Which biaxial strain in the (001) plane puts the minimum direct gap of SiO2 (rutile) at 5.19 eV, within 0.03 eV? Calculations with PBE in VASP settle it. Runs are only available at -2, -1, 0, +1 and +2 %.

I started at -2 % and got 5.34 eV.

The value from the first run, at the edge of the available settings, is too high. That leaves one direction only, and -1 % gives 5.17 eV. Close enough to 5.19 eV, so that ends the search after two runs.